Target: an electron affinity of 4.778 eV, within 0.100 eV, among 13 films with (010) faces. Candidates are computed one by one using r2SCAN in VASP 6.6.1. These calculations use structures relaxed with PBEsol. The band gap of each candidate is known from earlier calculations and listed below.

```
candidate	crystal structure	film	band gap (eV)
Si2N2O(010)	Cmc2_1	8.3 Å	3.5
Zn2CdHgS4(010)	Cm	9.9 Å	2.0
Al2AsP(010)	Pmc2_1	6.8 Å	1.7
GeSnTeSe(010)	R3m	8.4 Å	0.7
Si2Sn(010)	Imm2	18.4 Å, H-capped	0.7
SiGeN2O(010)	Cm	4.5 Å	1.2
Y2AlGaN4(010)	Cm	3.5 Å	2.1
Sb4Te5Se(010)	C2/m	8.5 Å	0.8
CdHg2Te3(010)	Imm2	20.8 Å	0.6
AlGaIn3P5(010)	Imm2	4.0 Å	1.9
ScAlGaN3(010)	Imm2	8.7 Å	2.4
Sr2Ca2H7Br(010)	–	14 Å, Br at the surface	3.6
B2AsN(010)	C2/m	6.6 Å	0.4
```

The choice is guided by earlier results for films with (010) faces: where the band gap is larger, the electron affinity is mostly smaller. Starting with Sb4Te5Se(010), the electron affinity comes out as 4.128 eV. Too low. Next is CdHg2Te3(010), with the smaller band gap of 0.6 eV, giving 4.566 eV. By a straight line through the last two results, the target lies at a band gap of about 0.5 eV. The closest remaining crystal, B2AsN(010) (0.4 eV), gives 4.784 eV. That is within tolerance. This crystal is the one looked for, and the search ends.